Here the task is to find the share of I replaced by H that brings the density of NaI (rock salt) to 2.50 g/cm³, with a tolerance of 0.10 g/cm³. The runs are done with PBE in Quantum ESPRESSO. Runs are possible at 0, 25, 50, 75 and 100 %, and at no other settings.

To start, I take 100 % and get 1.41 g/cm³. My first run used a setting at one end of the range, and the value came out too low. That leaves settings on one side only, so I try 75 % next, which gives 2.00 g/cm³. A linear estimate based on the last two runs points to about 54 %. At 50 %, the nearest available setting, the result is 2.56 g/cm³. That is within the tolerance, so I stop here.